I now ask what biaxial strain in the (0001) plane brings the Fermi velocity of Co3Ir (P-6m2) to 2.62 ×10⁵ m/s, allowing a tolerance of 0.01 ×10⁵ m/s. To find out, I carried out a series of PBEsol calculations in GPAW 26.7.0. Calculations are available only at the following settings: -2, -1, 0, +1 and +2 %.

I started the search at 0 %, where the value comes out as 2.66 ×10⁵ m/s.

The result exceeds the target. To learn which way to proceed, I ran a second calculation at +1 %, with the result 2.62 ×10⁵ m/s. The result falls within the tolerance, and two runs were enough to reach it.